### Locating the biaxial strain in the (010) plane at which Si7Ge (Cm) reaches a set strain normal to the plane

For Si7Ge (Cm), we look for the biaxial strain in the (010) plane at which the strain normal to the plane equals 0.401 % to within 0.080 %. Each run uses PBEsol in GPAW 26.7.0. Only the settings -1.6, -0.8, +0.8 and +1.6 % can be computed, and the search is restricted to them.

Starting from +0.8 %, the calculation returns −0.403 %. The value so far is too low. Since a crystal that is stretched in a plane usually gets thinner across it, the next run moves to −1.6 %. It gives 0.916 %. A linear estimate from the last two runs puts the target near −0.66 %. We run at −0.8 %, the closest available setting, and obtain 0.440 %. This is within the tolerance, so the search stops here.

All runs so far are collected below in the order they were carried out.

| strain (%) | normal strain (%) |
|---|---|
| 0.8 | −0.403 |
| −1.6 | 0.916 |
| −0.8 | 0.440 |